The aim here is to find the share of Cu replaced by Ag for which Mg3Cu5 (C222) has a lattice parameter c of 5.5112 Å, to within 0.0200 Å. Calculations were carried out with VASP at the LDA level. Runs are available at 0, 40, 60, 80 and 100 % and at no other settings.

A calculation at 60 % gives a value of 5.4477 Å.

The result is under the target. A second calculation at 80 %, performed to find out which direction to follow, gives 5.5207 Å. With the target of 5.5112 Å now matched within the tolerance, the search ends after two runs.